Calculations with PBEsol in VASP were performed for one candidate at a time, to identify which of 12 point defects in crystals that contain nitrogen has a defect formation energy of 2.631 eV within 0.300 eV.

The table below lists the outward shift of the neighbours of each candidate as known from earlier calculations.

| candidate | crystal structure | defect | mean outward shift of neighbours (Å) |
|---|---|---|---|
| Hf2TiNbN4 | Pmmm | Nb-on-Ti antisite, cell of 32 atoms | 0.0 |
| Zr4C3N | Pm-3m | Zr vacancy (next to 4 C and 2 N), cell of 31 atoms | 0.1 |
| WMo3N4 | P-6m2 | Mo vacancy (site 2 of 2), cell of 31 atoms | 0.0 |
| Si3Ge3N8 | P-6 | Ge-on-Si antisite, cell of 28 atoms | 0.1 |
| HfTaNb2N4 | P3m1 | Nb vacancy (site 2 of 2), cell of 31 atoms | 0.1 |
| Hf2Ti2CN3 | R3m | Hf-on-Ti antisite (next to 6 N), cell of 32 atoms | 0.0 |
| Sc3AlGaN5 | I4mm | Ga vacancy, cell of 49 atoms | 0.2 |
| AlSnHN2 | P-6m2 | Al-on-Sn antisite, cell of 30 atoms | −0.1 |
| La2TiMoN4 | P-6m2 | Ti-on-Mo antisite, cell of 32 atoms | 0.0 |
| Zr2HfN3 | Cmcm | Zr-on-Hf antisite, cell of 24 atoms | 0.0 |
| SrHfN2 | R-3m | Hf vacancy, cell of 27 atoms | 0.3 |
| YInN2 | P4/mmm | N vacancy (next to 2 In and 4 Y), cell of 31 atoms | 0.0 |

Among point defects in crystals that contain nitrogen, a larger outward shift of the neighbours has mostly gone with a higher defect formation energy in earlier results, and the selection was made accordingly. First, the N vacancy in YInN2 was calculated. The result is 2.123 eV. This is below the target, so a crystal with a larger outward shift of the neighbours was chosen next: the Ge-on-Si antisite in Si3Ge3N8, whose outward shift of the neighbours is 0.1 Å. It gives 2.492 eV. This crystal meets the criterion, and the search stops here.